Among 12 crystals of space group Cmcm, a crystal with a Debye temperature of 319.60 K ± 8.00 K is sought. Candidates are calculated one by one with PET-OMat-S in UPET. Values of the volume per atom from earlier calculations are given for each candidate in the table below.

| candidate | volume per atom (Å³) |
|---|---|
| NbV2C | 12.04 |
| CoRh | 12.74 |
| Pt3Si2 | 15.23 |
| Ni2AuSn | 14.85 |
| Li2Mg | 20.34 |
| Pt3SiGe | 15.93 |
| Ta3GeN | 14.52 |
| FeCo6Pt | 11.65 |
| ThIr | 23.74 |
| Ge3Pb | 28.52 |
| CoHSe2 | 16.78 |
| NaVZnO4 | 12.65 |

Among crystals of space group Cmcm, a larger volume per atom mostly goes with a lower Debye temperature, according to earlier results. The choice of the next candidate follows this trend. Ni2AuSn is taken first. Result: 225.94 K. The value is below the target. The next candidate, FeCo6Pt, has a smaller volume per atom (11.65 Å³) and gives 406.87 K. A straight line through the last two results puts the target at a volume per atom of about 13.19 Å³. Of the remaining candidates, CoRh comes nearest (12.74 Å³). It gives 421.66 K. The rule fails for CoRh, whose result is further from the target. The volume per atom is not all that counts. Since the result exceeds the target, the search turns to Ta3GeN, whose volume per atom is larger, at 14.52 Å³. Its result is 321.08 K. This meets the target within the tolerance, and the search among the crystals ends here.